Using MACE-MPA-0 in MACE 0.3.16, the strain along [010] under uniaxial stress was adjusted from run to run to bring the transverse strain of ZrHf2NbN4 (Cmmm) to 0.60 %, within 0.06 %. The available settings are limited to -2.4, -1.2, +1.2 and +2.4 %.

The search begins at -1.2 %, which yields 0.30 %. It is known that a crystal that is stretched in one direction usually shrinks across it. As the value at this point was too low, -2.4 % was chosen next and returned 0.63 %.

The result falls within the tolerance, which completes the search. By interpolation, the value of exactly 0.60 % corresponds to roughly -2.29 %.